For RbCd4As3 (R-3m), the question was at which share of As replaced by P its lattice parameter b would equal 4.541 Å, to within 0.008 Å. Runs with PBE in VASP 6.6.1 were made to answer it. Runs were possible at 0, 16.7, 50, 83.3 and 100 % and at no intermediate or further settings.

At 83.3 %, the first run gave 4.431 Å.

The value was too low. Since one run alone did not show which way to go, a second run followed at 16.7 %, giving 4.536 Å. This met the target within the tolerance, which concluded the search.